Volume per atom of MgCdGeSnO6 (R3) as a function of biaxial strain in the (0001) plane

At which biaxial strain in the (0001) plane does the volume per atom of MgCdGeSnO6 (R3) equal 11.324 Å³, within 0.040 Å³? PBEsol calculations in GPAW 26.7.0 are used to answer this. Runs are available at -3, -1.5, 0, +1.5 and +3 % and at no intermediate or further settings.

The first calculation is done at 0 % and gives 10.967 Å³. So far the result is too low. From physics, stretching a crystal usually gives it more volume. Accordingly, +1.5 % was run next, and it gave 11.156 Å³. A linear estimate from the last two results gives about +2.8 %. The closest setting that can be used is +3 %, and it gives 11.349 Å³. The result is within the tolerance, which ends the search. In total, three runs were needed.

For reference, the runs described above are collected in the table below in the order in which they were made.

| strain (%) | volume per atom (Å³) |
|---|---|
| 0 | 10.967 |
| 1.5 | 11.156 |
| 3 | 11.349 |